## Finding the biaxial strain in the (0001) plane that gives GaIn2As3 (P6_3mc) a chosen strain normal to the plane

The question here is at which biaxial strain in the (0001) plane the strain normal to the plane of GaIn2As3 (P6_3mc) reaches 0.23 %, to within 0.05 %. We answer it with PBE calculations in VASP. The set of possible runs is fixed: -1, -0.5, +0.5 and +1 %.

We start at +0.5 %, which gives -0.22 %. The current value is too low. It is known that a crystal that is stretched in a plane usually gets thinner across it, so -0.5 % is the sensible next step. The run at -0.5 % gives 0.23 %. That is close enough to the target of 0.23 %, and the search stops after two runs.